Finding the biaxial strain in the (0001) plane at which LiTi2BiO6 (R3) reaches a given minimum direct gap

The aim was to find the biaxial strain in the (0001) plane at which the minimum direct gap of LiTi2BiO6 (R3) reached 2.750 eV, within 0.006 eV. Calculations with PBEsol in ABINIT were used to answer this. Runs were possible only at the following settings: -1.5, 0, +1.5 and +3 %.

Starting at 0 %, the calculated value was 2.815 eV. As the value exceeded the target and one run could not show the direction, a second run was made at -1.5 %. It returned 2.862 eV. From the last two runs, a linear estimate placed the target near +2.1 %. The nearest available setting, +1.5 %, gave 2.778 eV. A straight line through the last two runs reached the target at about +2.5 %. The nearest setting available was +3 %, which gave 2.748 eV. This was within the tolerance of the target, and the search ended after four runs.

The runs are tabulated below in the order in which they were performed.

```
strain (%)  minimum direct gap (eV)
0                             2.815
-1.5                          2.862
1.5                           2.778
3                             2.748
```